Goal: find the biaxial strain in the (001) plane at which the band gap of VCoSi (half-Heusler) reaches 0.48 eV, within 0.01 eV. Calculations with PBEsol in VASP 6.6.1. The grid of settings is fixed at -3, -2, -1 and 0 %, so every run has to use one of these.

First run at 0 % gives 0.54 eV. Starting at an end of the range gave a value that was too high. That leaves settings on one side only. The next run uses −1 % and gives 0.49 eV. Close enough to the target of 0.48 eV. Search finished.